### Ge6Te2Se3S (C2/m): setting the lattice parameter c by changing the pressure

For Ge6Te2Se3S (C2/m), the pressure is changed until the lattice parameter c is 8.00 Å, within 0.01 Å. All runs are done with r2SCAN in VASP. Only the values 0, 1.5, 3 and 4.5 GPa can be sampled in the calculations.

We start at 0 GPa. The result is 8.11 Å.

The last value was too high. It is known that pressure usually shortens the lattice parameters. This points to 1.5 GPa as the next setting. The run gave 8.01 Å. This is within the tolerance of the target. The search ends here.